### Candidates among crystals that contain rubidium for a required band gap

For 9 crystals that contain rubidium, the band gap is computed one by one with TPSS using Quantum ESPRESSO, until a value of 3.37 eV within 0.10 eV is found. Structural relaxation was carried out in advance with PBEsol.

The mean atomic mass of each candidate is already known and is listed below.

| candidate | mean atomic mass (u) |
|---|---|
| RbCdF3 (cubic perovskite) | 51 |
| RbAu3PBr (P3m1) | 131 |
| Rb3BrCl2 (P-3m1) | 68 |
| RbW3 (Fm-3m) | 159 |
| RbKH2 (P4/mmm) | 32 |
| RbH (rock salt) | 43 |
| RbK3H4 (Pm-3m) | 26 |
| RbAu3PI (P3m1) | 139 |
| RbBr2F (P4/mmm) | 66 |

The choice is guided by earlier results for crystals that contain rubidium, in which the band gap is mostly smaller where the mean atomic mass is higher.

The first crystal calculated is RbAu3PBr, with a band gap of 0.18 eV.

The value falls short of the target. Next, RbH is chosen for its lower mean atomic mass (43 u), and 3.38 eV is obtained.

The search is ended here, since this crystal is the one sought. It was found after two runs.